The question here is at which biaxial strain in the (0001) plane the density of HfNb2VC4 (R3m) reaches 8.63 g/cm³, within 0.01 g/cm³. We answer it with MACE-MPA-0 calculations in MACE. The available settings are limited to -1, -0.5, 0, +0.5 and +1 %.

Our first try is at 0 %, which gives 8.68 g/cm³.

Our current value is too high, and stretching a crystal usually lowers its density. The search therefore moves to +0.5 %, which gives 8.63 g/cm³.

The result falls within the tolerance, so the search is finished after two runs.